At which isotropic strain would the pressure of TiC (rock salt) come to -17.6 GPa, within 0.5 GPa? This was determined by PBE calculations in the unnamed plane-wave code. Runs were possible only at the following settings: -3, -2.5, -2, -1.5, -1, -0.5, +0.5, +1, +1.5, +2, +2.5 and +3 %.

The search began at -1.5 %, which gave 12.4 GPa. The current value was too high, and compressing the lattice raises the pressure. Accordingly, -0.5 % was chosen as the next setting. Its run gave 3.9 GPa. A linear estimate from the last two runs put the target at about +2.03 %, so the next run was made at the nearest available setting, +2 %. It gave -13.2 GPa. A straight line through the last two runs reached the target at about +2.64 %. The nearest setting available was +2.5 %, which gave -16.0 GPa. The last two runs, joined by a straight line, pointed to about +2.79 %. At +3 %, the closest available setting, the result was -18.6 GPa. No setting satisfied the tolerance. The results for the neighbouring settings +2.5 % and +3 % enclosed the target of -17.6 GPa, and the closer one was for +3 %, at -18.6 GPa. A straight line through both results crossed the target at about +2.81 %.